**Picking one of the crystals that contain mercury by its density of states near the Fermi level**

Among 10 crystals that contain mercury, I looked for one with a density of states near the Fermi level of 0.68 states/eV per atom to within 0.03 states/eV per atom. The calculations were done with optB88-vdW in SIESTA 5.4.2, one candidate at a time.

The table below lists the volume per atom for each candidate, taken from earlier calculations.

| candidate | structure | volume per atom (Å³) |
|---|---|---|
| RbHgBr3 | cubic perovskite | 34.82 |
| CaHgBiF | P4/nmm | 22.73 |
| LuHgSn | half-Heusler | 26.82 |
| CsHgBr3 | cubic perovskite | 35.29 |
| CaHgSn2 | P4/mmm | 25.97 |
| HgTe | NiAs type | 29.35 |
| HgPt3 | Cu3Au type | 16.97 |
| ZrHg3 | Cu3Au type | 20.79 |
| La2Hg3Pt3 | Amm2 | 22.30 |
| KHgBr3 | cubic perovskite | 34.56 |

Earlier results for crystals that contain mercury show that those with a larger volume per atom mostly have a lower density of states near the Fermi level, so I used that to guide the choice. First came CaHgBiF. Its density of states near the Fermi level came out at 0.11 states/eV per atom. The value is too low, so the next choice was HgPt3, whose volume per atom is smaller at 16.97 Å³. It came out at 1.01 states/eV per atom. A linear estimate from the last two results points to a volume per atom of about 19.08 Å³. I took ZrHg3, the nearest of those left with 20.79 Å³, and got 0.81 states/eV per atom. A straight line through the last two results puts the target at a volume per atom of about 23.27 Å³. Of the candidates left, La2Hg3Pt3 comes nearest, at 22.30 Å³, and it gave 0.51 states/eV per atom. After four runs, the search has come up empty. Going by the results so far and the rule we used to steer it, the crystal we want should have a volume per atom between 20.79 Å³ and 22.30 Å³, but none of the remaining candidates falls in that range. The closest we got was ZrHg3, at 0.81 states/eV per atom.